The task is to find, among 10 crystals of space group P6_3/mmc, one with a mean nearest-neighbour distance of 2.195 Å, within 0.030 Å. Candidates are calculated one by one with PET-OMAD-S in UPET 0.3.1.

The following table gives the mean atomic mass, known in advance, for all candidates:

| candidate | mean atomic mass (u) |
|---|---|
| GaCuO2 | 41 |
| Ti3Al3C5 | 26 |
| VPbS2 | 81 |
| Mg2HgPt | 111 |
| Au2Bi | 201 |
| K3Bi | 82 |
| Zr2SnC | 78 |
| Nb2GaC | 67 |
| BaCuP | 77 |
| InGeB | 66 |

Among crystals of space group P6_3/mmc, those with a higher mean atomic mass mostly have a larger mean nearest-neighbour distance. We use this trend to choose the next candidate.

The search begins with GaCuO2. The result is 1.879 Å. Since the result is too low, the next choice is BaCuP, with a higher mean atomic mass of 77 u. The calculation gives 2.692 Å. Drawing a straight line through the last two points gives a mean atomic mass near 55 u. InGeB, at 66 u, is the nearest remaining choice. It yields 2.454 Å. The search ends without a match. The results so far and the search rule place the wanted mean atomic mass between 41 u and 66 u. None of the untried candidates falls in that range. The closest result was 2.454 Å, for InGeB.